### Searching crystals that contain indium for a chosen Young's modulus

Among 12 crystals that contain indium, one with a Young's modulus of 29.48 GPa within 7.00 GPa is the goal. We compute the Young's modulus candidate by candidate with MACE-MPA-0 in MACE. Earlier calculations give the mean nearest-neighbour distance of each candidate, as the table below lists.

```
candidate     structure  mean nearest-neighbour distance (Å)
In3SbAsP             Cm                               2.6417
InCuSn2O6            R3                               2.0582
In5SbP4             I-4                               2.6088
AlGa2InO6            R3                               1.9481
AlInBi2           P-4m2                               2.8312
YScInN3            Imm2                               2.3092
AlGaIn2O6            R3                               1.9773
Ga3In2Sb2As3         Cm                               2.5787
AlIn2Sb3           P3m1                               2.7676
Y2Sc2AlInSb6       P2/m                               2.9917
In4AsPO10            P1                               1.8388
Zn2AlInO5      P6_3/mmc                               1.9765
```

Among crystals that contain indium, a larger mean nearest-neighbour distance mostly goes with a lower Young's modulus, as earlier results show. The search uses this to pick candidates. First in line is AlIn2Sb3, with a calculated Young's modulus of 49.15 GPa. The value lies above the target, and AlInBi2, with a larger mean nearest-neighbour distance of 2.8312 Å, comes next. The calculation yields 30.80 GPa. This crystal fits the target of 29.48 GPa, and the search concludes after two runs in total.